**The biaxial strain in the (001) plane needed for a given in-plane stress of AlGa5P6 (C222)**

To find the biaxial strain in the (001) plane at which AlGa5P6 (C222) has an in-plane stress of 3.549 GPa within 0.400 GPa, runs at several settings are calculated with r2SCAN in the unnamed plane-wave code. Calculations are available only at -2.4, -1.2, +1.2 and +2.4 %.

At +1.2 %, the first calculation gives 1.720 GPa.
The value found up to this point is too low. More stretching needs more tensile stress, so the search moves to +2.4 %, where the result is 3.306 GPa.
Since the value is now within the tolerance, no further runs are needed. The search took two runs in all.